## Biaxial strain in the (111) plane as a route to a target mean nearest-neighbour distance in RbAlO2 (Fd-3m)

The biaxial strain in the (111) plane is varied until the mean nearest-neighbour distance of RbAlO2 (Fd-3m) comes to 2.1276 Å, within 0.0010 Å. The runs use PBEsol in VASP 6.6.1. The search is limited to the settings -1.6, -0.8, 0, +0.8 and +1.6 %, since runs are possible there and nowhere else.

The search starts at 0 %. The result is 2.1399 Å. So far the result is too high. It is known that stretching a crystal usually moves its atoms apart. This points to −1.6 % as the next setting, which gives 2.1165 Å. By a linear estimate from the last two runs, the target lies at about −0.84 %. The next run uses the nearest setting, −0.8 %, and gives 2.1281 Å. This is within the tolerance. The search is complete.